## Looking among crystals that contain gallium for one with a given elastic constant C12

The search covers 11 crystals that contain gallium, looking for an elastic constant C12 of 129.3 GPa within 5.0 GPa, and each candidate is calculated individually with PBEsol in VASP 6.6.1.

The table below lists the formation energy for each candidate, taken from earlier calculations.

| candidate | formation energy (eV/atom) |
|---|---|
| Al2Ga2InP5 (R3m) | -0.4100 |
| GaIn5SbP5 (P3m1) | -0.1497 |
| GaIn3As4 (P-43m) | -0.2108 |
| ScAl2GaN4 (P-42m) | -1.2600 |
| LuGa2BiO6 (P4/mmm) | -1.9412 |
| Ga3InSb4 (P-43m) | -0.0966 |
| GaIn2N3 (I-4m2) | -0.1786 |
| Ga2SbP (P3m1) | -0.1698 |
| GaAuSiSe4 (I-4) | -0.3516 |
| TiGaAu2 (Heusler) | -0.3535 |
| YGaO3 (R32) | -2.6890 |

The choice of candidates is guided by earlier results for crystals that contain gallium, in which a higher formation energy has mostly gone together with a lower elastic constant C12.

The search begins with Ga3InSb4, for which the elastic constant C12 is 36.2 GPa. That is too low, so the next candidate should have a formation energy that is lower: LuGa2BiO6, with -1.9412 eV/atom. It gives 130.9 GPa. That matches the target of 129.3 GPa, and the search ends after two runs.